The target is a surface energy of 0.26 J/m², within 0.03 J/m². The candidates are 12 films that contain sodium. They are calculated one after the other with CHGNet 0.3.0 in the chgnet package. Below are the candidates with their mean nearest-neighbour distance, taken from earlier calculations.

| candidate | crystal structure | film | mean nearest-neighbour distance (Å) |
|---|---|---|---|
| NaSn2As2(11-20) | R-3m | 6.1 Å | 2.7251 |
| NaSbO3(11-20) | R-3 | 8.0 Å | 2.0417 |
| NaSi2N3(110) | Cmc2_1 | 9.5 Å | 1.8221 |
| NaCu4S4(11-20) | P-3m1 | 5.6 Å | 2.2469 |
| Na2MnCl4(010) | Pbam | 17.6 Å | 2.5920 |
| NaLaO2(110) | I4_1/amd | 6.8 Å | 2.2709 |
| NaBiS2(11-20) | R-3m | 4.0 Å | 2.6356 |
| NaMoF6(001) | Fm-3m | 4.2 Å | 1.9592 |
| NaTaO3(100) | Cmcm | 14.4 Å | 1.9756 |
| NaCrSeS(11-20) | R3m | 3.7 Å | 2.4603 |
| NaC(110) | I4_1/acd | 7.1 Å | 1.8878 |
| NaVO3(001) | C2/c | 11.2 Å | 1.8430 |

The choice is guided by earlier results. For films that contain sodium, a larger mean nearest-neighbour distance mostly means a lower surface energy.

NaSbO3(11-20) is calculated first and gives 0.83 J/m².

Above target. We move to a larger mean nearest-neighbour distance and calculate Na2MnCl4(010), at 2.5920 Å. This gives 0.18 J/m².

The last two results, joined by a straight line, suggest a mean nearest-neighbour distance of about 2.5243 Å. Next is NaCrSeS(11-20), whose mean nearest-neighbour distance of 2.4603 Å comes nearest. It gives 0.24 J/m².

This crystal is the one we were looking for. The search ends after three runs.